Which of 11 crystals that contain vanadium has a mean nearest-neighbour distance of 2.1416 Å, within 0.0200 Å, is determined by calculating the mean nearest-neighbour distance of one candidate at a time with SevenNet-0 in SevenNet.

Known values of the mean atomic mass are available for all candidates and are given in the following table.

| candidate | structure | mean atomic mass (u) |
|---|---|---|
| Ta3VC4 | P2_1/m | 80.2 |
| TiV3O8 | Immm | 27.4 |
| Ta3VCr2C6 | P3 | 64.2 |
| VBO4 | Cmmm | 21.0 |
| TaNbV2O8 | Pm | 42.0 |
| VAlFeCo | F-43m | 48.2 |
| TaVCN | R3m | 64.5 |
| V10Si3Pb3 | P-62m | 76.0 |
| ZrVMnOs | F-43m | 96.8 |
| TiV3O8 | P2/m | 27.4 |
| TiVO4 | P2_1/c | 27.1 |

Earlier results for crystals that contain vanadium show that those with a higher mean atomic mass mostly have a larger mean nearest-neighbour distance. This guides the choice of candidates. The first calculation, for TaNbV2O8, gives 1.9427 Å. Since the value falls short of the target, the search moves to a higher mean atomic mass and takes Ta3VCr2C6 (64.2 u). Its result is 2.0141 Å. With the value too low, the next choice is V10Si3Pb3, whose mean atomic mass of 76.0 u is higher. The calculation gives 2.4738 Å. The last two results, taken on a straight line, reach the target at a mean atomic mass of approximately 67.5 u. The candidate closest to this value is TaVCN (64.5 u), for which the result is 2.1176 Å. The mean atomic mass of the wanted crystal is expected to lie between 64.5 u and 76.0 u, according to the results to date and the rule that guided the search. No untried candidate falls within these bounds, so the search ends here. The closest value, 2.1176 Å, was obtained for TaVCN.